The question is which biaxial strain in the (0001) plane brings the mean nearest-neighbour distance of Ga3InSb2As2 (P3m1) to 2.599 Å, within 0.001 Å. It is answered with PBE in the unnamed code. Values are available at 0, +0.8, +1.6 and +2.4 %. Other settings have no entries.

First run: at +2.4 %, 2.626 Å. So far the result is too high. We know that stretching a crystal usually moves its atoms apart. This points to +1.6 %, which gives 2.617 Å. Drawing a straight line through the last two results puts the target near 0.00 %. The closest setting we can use is 0 %. The result is 2.599 Å. This is close enough to 2.599 Å. The search is complete.